## Which share of Ge replaced by Si gives Ge3N4 (I-43d) the bulk modulus we want?

I want the bulk modulus of Ge3N4 (I-43d) to come to 205.59 GPa, within 3.00 GPa, and I search for the share of Ge replaced by Si that achieves this with r2SCAN calculations in the unnamed code. Keep in mind that the calculations cover just 0, 16.7, 50, 83.3 and 100 %. Values in between were not computed.

Starting at 83.3 %, I obtain 263.86 GPa. The value is above the target. With a single run I cannot tell the direction, so I try 16.7 % next and get 219.30 GPa. Still not far enough, although the direction is right. The run at 0 % gives 206.40 GPa. That is within the tolerance, which ends the search.